## Finding the biaxial strain in its plane that gives Bi3SbTe6 (single layer) a chosen ionisation energy

For Bi3SbTe6 (single layer), we search for the biaxial strain in its plane that brings the ionisation energy to 5.55 eV, accepting any result within 0.01 eV. All runs use HSE06@PBE in GPAW. The crystal structures used here had been relaxed beforehand with r2SCAN. Runs are available at 0, +0.8, +1.6 and +3.2 % and at no other settings.

The first run, at 0 %, gives 5.50 eV.

With the starting setting at the edge of what is available and its result below the target, the search can only proceed in one direction. It moves to +1.6 %, where the calculation returns 5.59 eV.

The linear estimate from the last two runs is about +0.89 %. The nearest setting we can use is +0.8 %, and it gives 5.55 eV.

With this result inside the tolerance, we stop after three runs.

All runs discussed so far are collected in the following table, in the order they were carried out.

```json
[
  {"strain (%)": 0, "ionisation energy (eV)": 5.50},
  {"strain (%)": 1.6, "ionisation energy (eV)": 5.59},
  {"strain (%)": 0.8, "ionisation energy (eV)": 5.55}
]
```